Calculations with LDA, run in SIESTA, are made one candidate at a time to find which of 13 crystals of three elements reaches a minimum direct gap of 2.029 eV, within 0.050 eV. These calculations start from structures that had already been relaxed with rev-vdW-DF2. Already available for all candidates is the mean atomic mass, shown in the table.

<table>
<tr><th>candidate</th><th>mean atomic mass (u)</th></tr>
<tr><td>MgSn5O6 (P4mm)</td><td>59.49</td></tr>
<tr><td>V2PbO6 (C2/m)</td><td>45.01</td></tr>
<tr><td>ZnSnO2 (R-3m)</td><td>54.02</td></tr>
<tr><td>CdSnO2 (P2_1/m)</td><td>65.78</td></tr>
<tr><td>W2Se3S (P-6m2)</td><td>106.11</td></tr>
<tr><td>ScB5N6 (Cm)</td><td>15.25</td></tr>
<tr><td>GePbO2 (Cm)</td><td>77.96</td></tr>
<tr><td>GeSnO2 (P4mm)</td><td>55.83</td></tr>
<tr><td>Mo2Te3Se (P3m1)</td><td>108.95</td></tr>
<tr><td>InB2N3 (R-3c)</td><td>29.74</td></tr>
<tr><td>GeSnO2 (P2_1/m)</td><td>55.83</td></tr>
<tr><td>Zr2SeS3 (P3m1)</td><td>59.60</td></tr>
<tr><td>AlBN2 (P-6m2)</td><td>16.45</td></tr>
</table>

Among crystals of three elements, a higher mean atomic mass mostly goes with a smaller minimum direct gap, according to earlier results. The search uses this to choose the next candidate.

First in line is ZnSnO2, with a calculated value of 0.753 eV. To bring the value up, the search moves to a lower mean atomic mass. With 15.25 u, ScB5N6 is chosen, and it gives 3.005 eV. A linear estimate based on the last two results points to a mean atomic mass of about 32.05 u, and InB2N3, the nearest remaining candidate at 29.74 u, yields 2.087 eV. To bring the value down, the search moves to a higher mean atomic mass. With 45.01 u, V2PbO6 is chosen, and it gives 2.061 eV. This crystal is the one that was looked for, and the search ends here.